The task is to find the pressure at which InNiAg2 (P3m1) has a lattice parameter a of 2.923 Å, within 0.004 Å. I use PBEsol in VASP for the calculations. I can only run the calculations at 0, 2, 4, 6 and 8 GPa, so the answer must be picked from these settings.

I begin with 0 GPa, which yields 2.966 Å. The current result is too high. I use the fact that pressure usually shortens the lattice parameters to choose the side, and run 4 GPa. The result is 2.922 Å. Close enough: the search finishes here, after two runs in total. By interpolation between runs, the setting for exactly 2.923 Å is about 3.91 GPa.